For TaAs (I4_1md), the question is which biaxial strain in the (001) plane yields a maximum zone-centre phonon frequency without LO shift of 257.20 cm⁻¹, within 0.50 cm⁻¹. The answer is sought through PBEsol calculations performed with GPAW. The runs were restricted to -0.8, 0, +0.8 and +1.6 %, and no other settings can be evaluated.

At 0 %, the initial calculation yields 259.51 cm⁻¹.

The value exceeds the target, and one run alone does not indicate the direction of change. A second run at +0.8 % yields 257.04 cm⁻¹.

With this result inside the tolerance, the search stops.